We search 14 crystals with the cubic perovskite structure for a lattice parameter a of 5.612 Å within 0.070 Å, running PET-OMat-S in UPET for one candidate after another. Known values of the mean atomic mass for the candidates:

\begin{tabular}{lr}
\hline
candidate & mean atomic mass (u) \\
\hline
CsSrF3 & 55.50 \\
RbPbBr3 & 106.48 \\
BaSnO3 & 60.81 \\
RbCaF3 & 36.51 \\
CsCdBr3 & 97.01 \\
CaHfO3 & 53.31 \\
RbTaO3 & 62.88 \\
CsCaF3 & 46.00 \\
CsHgCl3 & 87.97 \\
CrPbO3 & 61.44 \\
CaTiO3 & 27.19 \\
SrCrO3 & 37.52 \\
YVO3 & 37.57 \\
LuFeTe3 & 122.72 \\
\hline
\end{tabular}

Among crystals with the cubic perovskite structure, a higher mean atomic mass has mostly gone with a larger lattice parameter a in earlier results. The search uses this to pick candidates.

The first candidate is CsHgCl3, with a lattice parameter a of 5.400 Å.

Below the target, so the search turns to a higher mean atomic mass. CsCdBr3, at 97.01 u, yields 5.621 Å.

This crystal matches the target of 5.612 Å, and the search ends after two runs.